Picking out one of the crystals that contain indium by its minimum optical phonon frequency

The aim is to find, among 10 crystals that contain indium, a crystal whose minimum optical phonon frequency is 134.14 cm⁻¹ to within 2.00 cm⁻¹. Each candidate is calculated in turn with PET-OMat-S using UPET.

Here are the values of volume per atom for the candidates, all from earlier calculations:

| candidate | volume per atom (Å³) |
|---|---|
| Ga2In2Sb3As (R3m) | 31.5 |
| In2Ni3Au (P6/mmm) | 17.2 |
| ScIn2N3 (P3m1) | 15.6 |
| In2NiAg (F-43m) | 18.6 |
| CrInFeO4 (R3m) | 12.6 |
| Al2Ga3InN6 (P31m) | 12.0 |
| InCuSn2 (P-6m2) | 24.3 |
| SmInRh2Bi (I4mm) | 23.0 |
| Ta2In3 (P4/m) | 20.4 |
| ScInTeS2 (Imm2) | 33.6 |

Earlier results for crystals that contain indium show that those with a larger volume per atom mostly have a lower minimum optical phonon frequency, which helps guide the choice of the next candidate. First up is In2NiAg, with a result of 50.62 cm⁻¹. Being too low, this calls for a candidate with a volume per atom that is smaller. Al2Ga3InN6, at 12.0 Å³, gives 134.33 cm⁻¹. This crystal fits the requirement, so no further candidates need to be checked.